**Adjusting pressure to reach a chosen longitudinal speed of sound in AlNi (CsCl type)**

I wanted to find the pressure at which the longitudinal speed of sound of AlNi (CsCl type) reaches 6.433 km/s, within 0.020 km/s, using PET-OMAD-S calculations in UPET. I can only run calculations at the following settings: 0, 2.5, 5 and 7.5 GPa.

Starting point: 5 GPa, result 6.580 km/s. The value is above the target. To find the direction, I tried 7.5 GPa, which gave 6.734 km/s.

From a straight line through the last two runs I expected the target near 2.6 GPa. The run at 2.5 GPa, the nearest setting, gave 6.423 km/s. The result lies within the tolerance of the target, so no further runs are needed.

I summarize the runs in the table that follows, keeping the order in which they were run.

```json
[
  {"pressure (GPa)": 5, "longitudinal speed of sound (km/s)": 6.580},
  {"pressure (GPa)": 7.5, "longitudinal speed of sound (km/s)": 6.734},
  {"pressure (GPa)": 2.5, "longitudinal speed of sound (km/s)": 6.423}
]
```